The aim is to identify which of 14 phosphorus-doped crystals has a substitution energy of 4.9 eV, within 0.3 eV. The substitution energy is calculated for one candidate at a time with r2SCAN in the unnamed plane-wave code. The change in volume per atom of each candidate is known from earlier calculations and is listed below.

| candidate | crystal structure | defect | change in volume (%) |
|---|---|---|---|
| CdSiN2 | Pna2_1 | P-doped, cell of 32 atoms | 4.274 |
| AgBC4N4 | P-43m | P-doped, cell of 40 atoms | 0.687 |
| Ba2IrO4 | I4/mmm | P-doped, cell of 35 atoms | 3.394 |
| Ge3Sn | P6_3mc | P-doped, cell of 32 atoms | −0.114 |
| Si5Pb3 | Pmm2 | P-doped, cell of 32 atoms | 0.776 |
| ZnCdAs4 | F222 | P-doped, cell of 24 atoms | −0.851 |
| ZnWO4 | P2/c | P-doped, cell of 24 atoms | 17.905 |
| ZnGaNO | Pca2_1 | P-doped, cell of 32 atoms | 3.908 |
| ZnGa2O4 | spinel | P-doped, cell of 28 atoms | 5.004 |
| NbSnS2 | P6_3/mmc | P-doped, cell of 32 atoms | 0.408 |
| InCuO2 | R-3m | P-doped, cell of 28 atoms | 4.623 |
| LiNbO2 | P6_3/mmc | P-doped, cell of 32 atoms | 5.683 |
| In5AgSe4S4 | P-42m | P-doped, cell of 28 atoms | −1.138 |
| Mn3SnC | Pm-3m | P-doped, cell of 40 atoms | 4.121 |

For phosphorus-doped crystals, earlier results indicate that the substitution energy is mostly higher where the change in volume per atom is larger. The candidates are chosen on this basis.

Starting with P-doped AgBC4N4, a value of 1.5 eV was obtained. Being below the target, the result points to a larger change in volume per atom. For P-doped LiNbO2 (change in volume per atom 5.683 %), the calculation gave 6.4 eV. Joining the last two results by a straight line, the target corresponds to a change in volume per atom of approximately 4.154 %. The calculation for P-doped Mn3SnC, the nearest remaining candidate at 4.121 %, gave 0.1 eV. A straight line through the last two results put the target at a change in volume per atom of about 5.311 %. Of the remaining candidates, P-doped ZnGa2O4 came nearest (5.004 %) and gave 6.8 eV. To bring the value down, the search moved to a smaller change in volume per atom: P-doped CdSiN2, with 4.274 %, gave 2.2 eV. As the last result is too low, P-doped InCuO2, with a larger change in volume per atom (4.623 %), was calculated next and gave 4.8 eV. This is within the tolerance of the target, so this crystal is the one sought, and the search was ended after six runs.